### Tuning the volume per atom of Al3AsP2 (P3m1) by biaxial strain in the (0001) plane

To establish the biaxial strain in the (0001) plane at which the volume per atom of Al3AsP2 (P3m1) equaled 21.573 Å³ to within 0.040 Å³, a series of LDA calculations was run in GPAW 26.7.0. Only the settings 0, +0.8, +1.6 and +2.4 % were available for the calculations.

At 0 %, the initial run resulted in 20.828 Å³.

It is known that stretching a crystal usually gives it more volume. As the current value was too low, +0.8 % was tried next and yielded 21.070 Å³.

A linear estimate from the last two runs placed the target near +2.46 %. The run at +2.4 %, the closest available setting, yielded 21.560 Å³.

This result, 21.560 Å³ at +2.4 %, satisfied the target of 21.573 Å³, and the search ended after three runs.